Here we search among 13 crystals that contain copper for one with a Young's modulus of 146.9 GPa, within 5.0 GPa. Each candidate is calculated in turn with PET-OMat-S in UPET. For each candidate, the volume per atom is available from previous calculations and is listed below.

```
candidate     structure  volume per atom (Å³)
In4CuAuSn4           C2                25.076
GaCoCuRu           P4mm                12.602
SrGaCuP2          I-4m2                19.482
TiCu4Mo           F-43m                13.321
In3CuAu2Sn6       P-3m1                27.229
CuAgPd2            C2/m                15.058
CuAgPt             P3m1                15.038
NiCu4              C2/m                11.530
Ti2Al9Ni2Cu2       P3m1                15.656
MgCdCu4Sn2S8      P-42m                21.374
Co6Cu5Ru3          P3m1                11.978
Cs4CuRhC4         P-3m1                29.286
Al4NiCu2Pt         Pmm2                13.373
```

To choose the next candidate, we rely on a trend seen in earlier results for crystals that contain copper: a larger volume per atom mostly comes with a lower Young's modulus.

Starting with In3CuAu2Sn6, we get 22.9 GPa.

To bring the result up, we choose CuAgPt, whose volume per atom is smaller at 15.038 Å³. The calculation gives 143.7 GPa.

With this result inside the tolerance, the search has found its crystal after two runs.